Target for Sc2AlGaO6 (R3): minimum direct gap of 4.89 eV, tolerance 0.01 eV. The setting varied is pressure. Calculations use PBEsol in Quantum ESPRESSO. The available settings are 0, 2.5, 5, 7.5 and 10 GPa, and no others can be run.

Run 1: 0 GPa, result 4.79 eV. Run one sat at the edge of the available settings and came out too low. With one side left to search, 5 GPa is next. Result: 4.95 eV.

Straight-line estimate: 3.1 GPa. Next run at 2.5 GPa, the nearest available, returns 4.89 eV. This result is close enough to 4.89 eV, and the search ends.